Question: which of these 14 crystals of space group I-4m2 reaches a volume per atom of 15.38 Å³, within 0.50 Å³? We answer it with PBE+U in VASP, one candidate per run.

Below is the mean atomic mass of each candidate. These values are already known.

| candidate | mean atomic mass (u) |
|---|---|
| Tl4CoF7 | 84.1 |
| V4FeCoO8 | 31.9 |
| V4MnFeO8 | 31.6 |
| GdYV2O8 | 39.7 |
| CaHfV2O8 | 37.4 |
| YV2BiO8 | 44.0 |
| Gd2Pt7SiP3 | 138.5 |
| Zr2TiSiO8 | 32.2 |
| Cr4FePbO8 | 42.8 |
| MnTl4F7 | 83.8 |
| Gd2AlAu7P3 | 139.5 |
| Hf2TiSiO8 | 46.7 |
| Na4MnF7 | 23.3 |
| Mn4SiSnO8 | 35.3 |

Earlier results for crystals of space group I-4m2 show a pattern. Those with a higher mean atomic mass mostly have a larger volume per atom. This guides our choice.

1. The first candidate is Gd2AlAu7P3. The calculation gives 19.47 Å³.
2. The value is above the target. So the next crystal should have a lower mean atomic mass. Tl4CoF7 has 84.1 u, and it gives 24.85 Å³.
3. With Tl4CoF7, we are further from the target than before. The rule of thumb is not exact, and the mean atomic mass is not the whole story. We continue. Since the value exceeds the target, the next candidate should have a lower mean atomic mass. I chose Na4MnF7 (23.3 u) and obtained 15.46 Å³.

This matches the target of 15.38 Å³. The search ends here.